Locating a target change in volume per atom among point defects in crystals that contain carbon

One at a time, candidates from 9 point defects in crystals that contain carbon are calculated with PBEsol in the unnamed code until one shows a change in volume per atom of -0.9 %, within 0.1 %.

For each candidate the distance to the site's neighbours is already known from earlier work of this kind and appears in the table that follows.

\begin{tabular}{lrrr}
\hline
candidate & crystal structure & defect & mean distance to neighbours (Å) \\
\hline
TaC & rock salt & Ir-doped, cell of 32 atoms & 2.208 \\
Si3Ge3SnC & Pmm2 & 16.7\% Al & 2.143 \\
Zr2Al4C5 & R-3m & N-doped, cell of 33 atoms & 2.051 \\
SiC & zinc blende & Mg-doped, cell of 54 atoms & 2.098 \\
Nb2C & CdI2 type & Ge-doped, cell of 27 atoms & 2.394 \\
Ta2Nb4C3 & Cm & Mo-doped, cell of 27 atoms & 2.142 \\
CaCdC2O6 & R-3 & Lu-doped, cell of 40 atoms & 2.225 \\
TaSi4C5 & P3m1 & Bi-doped, cell of 40 atoms & 2.392 \\
V2GaC & P6\_3/mmc & Al-doped, cell of 32 atoms & 2.794 \\
\hline
\end{tabular}

For point defects in crystals that contain carbon, previous results indicate that the change in volume per atom is mostly larger where the distance to the site's neighbours is larger. The search uses this to select candidates. First, Ir-doped TaC is calculated. Its change in volume per atom comes out as -0.3 %. This is too high, so a crystal with a smaller distance to the site's neighbours comes next: Mg-doped SiC, with a distance to the site's neighbours of 2.098 Å. It gives 1.3 %. The value for Mg-doped SiC departs from the target, which the rule of thumb did not predict. The distance to the site's neighbours is thus not all that counts, and the search proceeds. Since the value is too high, N-doped Zr2Al4C5 is chosen next for its smaller distance to the site's neighbours of 2.051 Å. It yields -0.9 %. This crystal meets the target, and the search ends after three runs.